The question addressed here is at which strain along [0001] under uniaxial stress the volume per atom of MgZnO2 (P3m1) equals 12.243 Å³ to within 0.006 Å³. Calculations with PBE in VASP are used to answer it. The available runs are restricted to the settings -0.8, 0, +0.8 and +1.6 %.

The search starts at 0 %, where the result is 12.282 Å³. As the current value is too high and stretching a crystal usually gives it more volume, the search moves to -0.8 %. The result there is 12.244 Å³. This lies within the tolerance, and the search is complete after two runs.